### Pressure as a control parameter for the lattice parameter c of Ta2SiGe (Pmmm)

Aim of this experiment: find the pressure that brings the lattice parameter c of Ta2SiGe (Pmmm) to 4.707 Å (tolerance 0.003 Å). Method: MACE-MPA-0, as implemented in MACE 0.3.16. No settings other than 0, 1.5, 3 and 6 GPa can be used for a run.

At 0 GPa, the first calculation gives 4.739 Å. Known from physics: pressure usually shortens the lattice parameters. With the current value too high, the search moves to 1.5 GPa and obtains 4.722 Å. From a linear estimate through the two most recent runs, the target should lie at about 2.8 GPa. The next run is at 3 GPa, the nearest available setting, and gives 4.706 Å. With this, the target of 4.707 Å is met within the tolerance, and the search stops.